Which biaxial strain in the (100) plane gives MoP2 (Cmc2_1) a strain normal to the plane of 1.01 %, to within 0.10 %? Calculations with PET-MAD-S 1.6 in UPET 0.3.1 are used to find out. Consider only -2, -1, +1 and +2 %, since runs at any other setting are not possible here.

A first calculation at -1 % gives 0.54 %. The current result is too low. It is known that a crystal that is stretched in a plane usually gets thinner across it. The search therefore moves to -2 %, which gives 1.06 %. Since this agrees with the target 1.01 % within the tolerance, the search stops here. Interpolated between the runs, the setting for exactly 1.01 % is about -1.90 %.